## Tuning the elastic constant C33 of OsO2 (rutile) by pressure

We look for the pressure that brings the elastic constant C33 of OsO2 (rutile) to 731.7 GPa, to within 3.0 GPa, calculating with PBEsol in VASP. The settings available for the runs were 0, 2.5, 5 and 7.5 GPa, and no others.

Starting with 0 GPa, we get 691.2 GPa. Because the starting setting was already at the edge of the range, a result that is too low leaves the search with only one direction to move in. Trying 5 GPa next gives 732.9 GPa. That is close enough to the target of 731.7 GPa, and the search stops after two runs.